Which value of the strain along [110] under uniaxial stress gives ZrHfN2F2 (P-4m2) the required band gap

Here is a search problem. For ZrHfN2F2 (P-4m2), at which strain along [110] under uniaxial stress does the band gap come to 3.38 eV within 0.01 eV? The runs use PBEsol in Quantum ESPRESSO 7.5. Keep in mind that results can be obtained for 0, +1, +2 and +3 % only, so those are the settings we can check.

We start at 0 %. The result is 3.42 eV.

We began at one end of the range and got a value above the target. The search can only continue in one direction now. Trying +1 % gives 3.38 eV.

That is close enough to the target of 3.38 eV, and we can stop.